### Search among crystals that contain barium for a prescribed formation energy

The formation energy of 15 crystals that contain barium is computed candidate by candidate at the PBEsol level in VASP until a value of −0.891 eV/atom within 0.100 eV/atom is obtained.

Values of the volume per atom from earlier calculations are given below for all candidates.

```
candidate,volume per atom (Å³)
Ba3Sn2O7 (I4/mmm),15.3
BaSb2 (P2_1/m),34.0
Ba5Se4S (Immm),34.4
Ba3Zr3Sn2C2 (P-4m2),25.1
Ba2CeCrS6 (P4/mmm),24.9
BaSrNbAlO6 (F-43m),12.1
BaSr2Nb2O8 (R3m),16.1
BaSiSb2 (P3m1),34.0
Ba3SrTi2O8 (Amm2),14.6
BaLaPbPO6 (F-43m),13.5
Ba2TaBiO6 (Fm-3m),15.8
BaZrSn2O7 (Imma),13.4
Ba2TaBiO6 (Amm2),16.7
Ba2LaNbO6 (Fm-3m),16.2
Ba2ZnO3 (C2/c),17.0
```

For crystals that contain barium, it is known from earlier results that the formation energy is mostly higher where the volume per atom is larger. This relation is applied when candidates are chosen.

The search begins with BaLaPbPO6, for which a formation energy of −2.456 eV/atom is calculated.

Since this result is too low, a crystal with a larger volume per atom is selected next: Ba2CeCrS6, with 24.9 Å³, which gives −1.407 eV/atom.

A larger volume per atom is sought next because the value is too low, and Ba3Zr3Sn2C2, with a volume per atom of 25.1 Å³, gives −0.002 eV/atom.

The search was concluded without a match. Based on the results obtained and the selection rule applied, the sought crystal is expected to have a volume per atom between 24.9 Å³ and 25.1 Å³, but no untried candidate falls within this interval. The closest result, −1.407 eV/atom, was obtained for Ba2CeCrS6.